## A screen of crystals of four elements by Debye temperature

The candidates are 9 crystals of four elements, and the target is a Debye temperature of 620 K, within 10 K. Calculations with MACE-MPA-0 in MACE 0.3.16 treat them one at a time.

Earlier calculations provide the mean nearest-neighbour distance of all candidates, as summarized below.

```
candidate     structure  mean nearest-neighbour distance (Å)
ScAl6GaN8          C2/m                                2.027
Li3Al2GaO6         P31m                                1.800
Y3Al3NiPd2          P-6                                2.760
ZrHf3CN3           I4mm                                2.266
HfTi3NbN5          Imm2                                2.133
Ti5NbC2N2            C2                                2.098
Ca2TiRuO6        P4/mmm                                2.098
Zr3Hf2Pb5O15        R3m                                2.133
LuScTi2O6         P-3m1                                2.036
```

Earlier results for crystals of four elements show that those with a larger mean nearest-neighbour distance mostly have a lower Debye temperature, and this guides the choice of candidates. For Y3Al3NiPd2, the first candidate, the result is 297 K. The value is too low, which points to a smaller mean nearest-neighbour distance. The next candidate, ZrHf3CN3 at 2.266 Å, gives 546 K. With the result below the target, the search moves to a smaller mean nearest-neighbour distance and takes HfTi3NbN5 (2.133 Å), which gives 617 K. The search therefore ends here, with this crystal as the one sought.